For SnS (Cmc2_1), we search for the share of S replaced by Se that gives a volume per atom of 25.3 Å³ within 0.1 Å³. The runs use rev-vdW-DF2 in VASP 6.6.1. Calculations are available only at 0, 25, 62.5, 87.5 and 100 %.

The search begins at 100 %, with a result of 27.1 Å³. The search began at an end of the available settings. That result exceeds the target. The next candidate is 87.5 %, on the only side left. It yields 26.8 Å³.

The last two runs suggest, by a straight line, about 25 %. The closest setting we can use is 25 %. It yields 25.2 Å³. This value is close enough to 25.3 Å³. The search is complete after three runs.